The task is to find which of 14 arsenic-doped crystals that contain tellurium has a substitution energy of 0.606 eV, within 0.040 eV. The substitution energy is calculated for one candidate at a time with rev-vdW-DF2 in VASP.

Values of change in volume per atom for each candidate, from earlier calculations, are listed below.

```
candidate    crystal structure                                                              defect  change in volume (%)
Sn2TeS3                   P3m1                                          As-doped, cell of 24 atoms                  -1.4
WTe2                  P6_3/mmc                                          As-doped, cell of 24 atoms                  -2.0
TiMo3Te5Se3               P3m1                                          As-doped, cell of 36 atoms                  -0.2
SnSb2Te2Se2                R3m                                          As-doped, cell of 28 atoms                  -2.3
WMoTe2SeS                 P3m1                                          As-doped, cell of 24 atoms                  -1.1
W2TeS3                    P3m1                                          As-doped, cell of 24 atoms                  -0.1
TiMoTe4                  P-6m2                                          As-doped, cell of 24 atoms                  -1.1
WMo3Te5Se3                P3m1                                          As-doped, cell of 36 atoms                  -1.3
W2Mo2Te3S5                P3m1                                          As-doped, cell of 36 atoms                  -0.9
Mo4Te7Se                  P3m1                                          As-doped, cell of 36 atoms                  -1.5
PtMoTeSe3                 P3m1                                          As-doped, cell of 24 atoms                  -3.3
NbWTeSe3                  P3m1  As-doped, −1% biaxial strain in the (0001) plane, cell of 24 atoms                  -0.9
Sb4Te5Se                   R3m                                          As-doped, cell of 40 atoms                  -1.0
WTeSe                    P-6m2                                          As-doped, cell of 24 atoms                  -0.9
```

The selection uses a trend from earlier results for arsenic-doped crystals that contain tellurium: where the change in volume per atom is larger, the substitution energy is mostly higher.

1. For As-doped WMoTe2SeS, the first candidate, the calculated substitution energy is 1.324 eV.
2. The result exceeds the target. The next candidate has a smaller change in volume per atom: As-doped SnSb2Te2Se2 (-2.3 %), which gives 0.401 eV.
3. Fitting a straight line to the last two points, the target corresponds to a change in volume per atom near -2.0 %. As-doped WTe2, at -2.0 %, is the nearest candidate left and yields 0.594 eV.

The result matches the target, which identifies this crystal as the one sought and ends the search.